The question here was which of the 13 crystals that contain hydrogen reaches a band gap of 3.52 eV to within 0.20 eV. I used HSEsol in VASP 6.6.1 and calculated the candidates one after the other. All structures were taken from an earlier relaxation with PBEsol.

The candidates and their known mean atomic mass are given in the following table.

| candidate | structure | mean atomic mass (u) |
|---|---|---|
| HgH2 | rutile | 67.54 |
| PbH2 | rutile | 69.74 |
| Ba2H3NO6 | P-62m | 32.31 |
| CuH | wurtzite | 32.28 |
| NaLiH2 | P4/mmm | 7.99 |
| ScHF2 | P4/mmm | 20.99 |
| AgH | wurtzite | 54.44 |
| AuH | wurtzite | 98.99 |
| BaSrH3NO6 | P-6 | 28.16 |
| NaLiH4N2 | Fdd2 | 7.75 |
| Na2PdH4 | I4/mmm | 22.35 |
| PbH4 | Cmcm | 42.25 |
| MgFePbH6 | F-43m | 32.60 |

Since earlier results for crystals that contain hydrogen show that a higher mean atomic mass mostly means a smaller band gap, I used the mean atomic mass to decide where to look next.

The search started with AuH, whose band gap turned out to be 0.00 eV.

Because the result was too low, I looked for a lower mean atomic mass and chose PbH4 at 42.25 u. I got 0.00 eV.

This was too low, so I chose a crystal with a lower mean atomic mass next: NaLiH4N2, whose mean atomic mass is 7.75 u. It gave 3.59 eV.

That meets the target of 3.52 eV within the tolerance, so this is the crystal I wanted, found after three runs.